# Finding a crystal with a chosen bulk modulus among crystals that contain bismuth

The question is which of 11 crystals that contain bismuth reaches a bulk modulus of 68.39 GPa, to within 1.00 GPa. Each candidate is calculated in turn using PBEsol in GPAW 26.7.0.

Earlier calculations give the following values of volume per atom for the candidates.

\begin{tabular}{lr}
\hline
candidate & volume per atom (Å³) \\
\hline
PdBi2 (I4/mmm) & 24.06 \\
InBi2 (P6/mmm) & 29.88 \\
Ca3BiN (Pm-3m) & 22.85 \\
NaBi2 (cubic Laves) & 33.46 \\
CaMg2Bi2 (P-3m1) & 29.49 \\
Li6BiSb (P4/mmm) & 17.89 \\
K3Bi (Fm-3m) & 38.85 \\
Y4BiAs3 (Pm-3m) & 25.40 \\
Sr3BiP (Pm-3m) & 37.08 \\
AlInBiAs (R3m) & 29.87 \\
BaMg2Bi2 (P-3m1) & 33.45 \\
\hline
\end{tabular}

Earlier results for crystals that contain bismuth show that those with a larger volume per atom mostly have a lower bulk modulus. This was used to guide the choice of the next candidate.

Starting with Sr3BiP, the calculated bulk modulus is 33.13 GPa.

Too low, so a crystal with a smaller volume per atom is tried: PdBi2, at 24.06 Å³, which gives 67.81 GPa.

This is within the tolerance, and the search ended after two runs with this crystal.